**Search over the biaxial strain in the (110) plane for a target maximum atomic spin moment of TiCrN2 (P4/mmm)**

The biaxial strain in the (110) plane at which the maximum atomic spin moment of TiCrN2 (P4/mmm) reaches 2.12 μB, within 0.01 μB, is sought by calculations with PBEsol in Quantum ESPRESSO. Calculations are available for -2.4, -1.2, 0, +1.2 and +2.4 % only.

Starting at 0 %, a value of 2.04 μB is obtained. The value is too low. Since one run does not show which way to go, a second run is made at −2.4 %, giving 1.92 μB. From the last two runs, a straight line suggests about +1.6 %. The closest setting available is +1.2 %, which yields 2.08 μB. Linear estimation from the last two results gives about +2.1 %. At +2.4 %, the nearest setting available, 2.12 μB is obtained. The target is thus met within the tolerance after four runs.